Calculations with PBE in VASP 6.6.1 were used to find the share of Zn replaced by Cd at which Zn2SeS (R3m) attains a mean nearest-neighbour distance of 2.4171 Å, within 0.0090 Å. Results can be obtained at 0, 25, 50, 75 and 100 %, and at no other settings.

The search was begun at 75 %, where 2.5197 Å was obtained.

The result exceeds the target. Since one run cannot indicate the direction, a further run was made at 25 %, which yielded 2.4326 Å.

The direction proved correct but the step too small, and a further run at 0 % gave 2.3892 Å.

The search was concluded without success. Neighbouring settings 0 % and 25 % give results on either side of 2.4171 Å, but outside the tolerance. A linear estimate puts the target at roughly 16 %, while the best available result is 2.4326 Å, for 25 %.